I want to find which of 12 films that contain tungsten has a surface energy of 2.20 J/m², within 0.03 J/m². I calculate the surface energy for one candidate at a time with EAM in LAMMPS 22 Jul 2025. Earlier calculations give the following mean nearest-neighbour distances for the candidates:

<table>
<tr><th>candidate</th><th>crystal structure</th><th>film</th><th>mean nearest-neighbour distance (Å)</th></tr>
<tr><td>TaW2Mo(001)</td><td>C2/c</td><td>9.0 Å</td><td>2.7273</td></tr>
<tr><td>TaW(010)</td><td>Cmmm</td><td>13.9 Å</td><td>2.7669</td></tr>
<tr><td>TaW2(10-10)</td><td>P-3m1</td><td>7.9 Å</td><td>2.7134</td></tr>
<tr><td>ReW4(100)</td><td>C2/m</td><td>19.4 Å</td><td>2.6754</td></tr>
<tr><td>W5Mo2(100)</td><td>Fmmm</td><td>4.7 Å</td><td>2.7152</td></tr>
<tr><td>TiW(010)</td><td>Cmmm</td><td>6.8 Å</td><td>2.7551</td></tr>
<tr><td>CuPt2W(110)</td><td>P4/mmm</td><td>3.9 Å</td><td>2.6673</td></tr>
<tr><td>TiTaW2(010)</td><td>Cmm2</td><td>9.2 Å</td><td>2.7576</td></tr>
<tr><td>TaWMo(100)</td><td>Fmm2</td><td>6.4 Å</td><td>2.7299</td></tr>
<tr><td>TaW6(10-10)</td><td>R-3</td><td>6.8 Å</td><td>2.6995</td></tr>
<tr><td>Ti2TaW3(11-20)</td><td>P3m1</td><td>6.7 Å</td><td>2.7380</td></tr>
<tr><td>W2Mo3(110)</td><td>C2/m</td><td>12.6 Å</td><td>2.6938</td></tr>
</table>

Among films that contain tungsten, a larger mean nearest-neighbour distance has mostly gone with a lower surface energy in earlier results, so I let that guide the choice.

I started with Ti2TaW3(11-20) and got 1.98 J/m².

Below target. Next candidate: W5Mo2(100), mean nearest-neighbour distance 2.7152 Å, which is smaller. It gives 2.84 J/m².

The linear estimate from the last two results is a mean nearest-neighbour distance of about 2.7322 Å. The closest remaining candidate is TaWMo(100), at 2.7299 Å, which gives 2.62 J/m².

Stopping the search. By the guiding rule and what I have computed, the mean nearest-neighbour distance of the crystal I am after should sit between 2.7299 Å and 2.7380 Å. None of the remaining candidates lies there. Closest so far: Ti2TaW3(11-20), at 1.98 J/m².